One at a time, 11 crystals that contain boron are calculated with PBE in GPAW 26.7.0 until one gives a shear modulus of 88.7 GPa within 6.0 GPa. From earlier calculations, the formation energy of every candidate is already known and is given in the following table.

```
candidate  structure  formation energy (eV/atom)
AlBN2           P3m1                       -0.89
AlBSbAs         Pmm2                        0.16
B3P2N           Imm2                       -0.35
In2BAsP2        Imm2                       -0.09
B2PN             R3m                       -0.24
ZrAlB4          Pmmm                       -0.46
CeB6           Pm-3m                       -0.52
TaB2          P6/mmm                       -0.65
AlInBAs3        P3m1                        0.02
Nb2MoB6         R-3m                       -0.59
TaNb2B6         R-3m                       -0.72
```

Guided by earlier results for crystals that contain boron, in which a higher formation energy mostly accompanies a lower shear modulus, the search picks candidates accordingly. For AlInBAs3, the first candidate, the calculated shear modulus is 35.2 GPa. Next is B3P2N, whose formation energy of -0.35 eV/atom is lower. Its result is 183.4 GPa. Next comes In2BAsP2, whose formation energy of -0.09 eV/atom is closest to the linear estimate of -0.11 eV/atom. Its result is 43.3 GPa. A straight line through the last two results puts the target at a formation energy of about -0.17 eV/atom. Closest among those left is B2PN (-0.24 eV/atom), which gives 182.7 GPa. Combining the completed calculations with the search criterion places the formation energy of the sought crystal between -0.24 eV/atom and -0.09 eV/atom. None of the untested candidates lies within this window. Among the crystals computed so far, In2BAsP2 came closest, with 43.3 GPa.